Which of 8 rubidium-doped crystals has a maximum gap near the Fermi level of 0.994 eV, within 0.200 eV? We calculate the maximum gap near the Fermi level candidate by candidate with PBEsol in GPAW. We take the change in volume per atom of each candidate from earlier calculations and collect it in the table below.

| candidate | crystal structure | defect | change in volume (%) |
|---|---|---|---|
| KHF2 | I4/mcm | Rb-doped, cell of 32 atoms | 1.977 |
| CsH | rock salt | Rb-doped, cell of 54 atoms | −0.559 |
| K4HgP2 | R-3m | Rb-doped, cell of 28 atoms | 0.833 |
| CsSi | I4_1/acd | Rb-doped, cell of 32 atoms | −0.528 |
| K2PtH4 | I4/mmm | Rb-doped, cell of 28 atoms | 1.879 |
| KMgH3 | cubic perovskite | Rb-doped, cell of 40 atoms | 0.971 |
| BaCu2S2 | I4/mmm | Rb-doped, cell of 25 atoms | 0.545 |
| K2NaCl3 | P-3m1 | Rb-doped, cell of 24 atoms | 1.443 |

For rubidium-doped crystals, earlier results link a larger change in volume per atom with a larger maximum gap near the Fermi level in most cases. The next choice relies on this. The first candidate is Rb-doped K2NaCl3, and its maximum gap near the Fermi level comes out as 4.986 eV. The result lies above the target. We move to a smaller change in volume per atom and choose Rb-doped CsSi (−0.528 %), which yields 1.097 eV. The value meets the target of 0.994 eV within the tolerance, so this crystal is the one we want.